Using tblite at the GFN1-xTB level, we searched for the biaxial strain in the (100) plane giving Si4SnC5 (I-4m2) a density of 4.24 g/cm³, within 0.02 g/cm³. Only -3, -1.5, 0, +1.5 and +3 % can be used as settings for the runs.

We started at 0 %, which gives 4.15 g/cm³. The current value is too low. As stretching a crystal usually lowers its density, -3 % is the sensible next step, and it gives 4.34 g/cm³. Drawing a straight line through the last two results suggests about -1.4 %. The nearest setting we can use is -1.5 %, giving 4.24 g/cm³. This is close enough to 4.24 g/cm³, and the search ends after three runs.